The task is to find which of 8 crystals that contain lithium reaches a band gap of 1.238 eV ±0.200 eV. Candidates are run one by one with G0W0@PBE in VASP. Geometries come from an earlier relaxation with PBEsol.

Each candidate's mean atomic mass is known in advance:

\begin{tabular}{lr}
\hline
candidate & mean atomic mass (u) \\
\hline
Li2InRhO4 (P-3m1) & 37 \\
NaLi2F3 (Immm) & 16 \\
LiGaTe2 (P-4m2) & 83 \\
CaLi2GeO4 (I-42m) & 24 \\
SrLiIn3P4 (P-43m) & 63 \\
SrLi3GaTe4 (P-43m) & 77 \\
LiAgS (half-Heusler) & 49 \\
CaLiP (P-62m) & 26 \\
\hline
\end{tabular}

For crystals that contain lithium, previous calculations show mean atomic mass and band gap mostly moving in opposite directions: a higher mean atomic mass, a smaller band gap. The choice follows from that. Starting with CaLi2GeO4: 6.701 eV. Since the value is too high, the next candidate is SrLiIn3P4, whose mean atomic mass is higher (63 u). Result: 0.850 eV. Fell short. Next, Li2InRhO4, whose mean atomic mass is lower at 37 u, gives 1.187 eV. That is the one, so no further candidates need to be checked.